Calculations with LDA in the unnamed plane-wave code were used to locate the biaxial strain in the (0001) plane at which the birefringence of LaYO3 (P-3m1) came to 0.0034, within 0.0010. Only the settings 0, +1.2, +2.4 and +3.6 % were available for the calculations.

A first calculation was performed at 0 % and yielded -0.0145. Since the opening run at an outermost setting fell short of the target, the search continued on the one remaining side, with +2.4 %, which yielded 0.0032. The result was accordingly accepted as matching the target of 0.0034, and the search was stopped.